## Density of Cs2CdPbBr6 (P4/mmm) tuned by share of Br replaced by Cl

Calculations with SevenNet-0 in SevenNet 0.13.0 were used to find the share of Br replaced by Cl that brought the density of Cs2CdPbBr6 (P4/mmm) to 4.43 g/cm³, within 0.02 g/cm³. We could run the calculations at 0, 16.7, 50, 83.3 and 100 %, and at no other settings.

Started at 100 %. Result: 3.88 g/cm³.

The result of the first run, made at an end of the range of settings, was too low. That left only the settings on one side. 50 % was tried next and gave 4.21 g/cm³.

A linear estimate placed the target at about 17 %. The run was made at 16.7 % instead, as the nearest possible setting, and gave 4.37 g/cm³.

Fitting a straight line to the last two runs gave about 4 %. The closest setting on hand, 0 %, was run next and gave 4.47 g/cm³.

Neither 0 % nor 16.7 % gave a result within the tolerance, although the target of 4.43 g/cm³ fell between them and no setting lay between the two. The nearest result was 4.47 g/cm³, from 0 %. Interpolating linearly between them gave an estimate of about 7 %.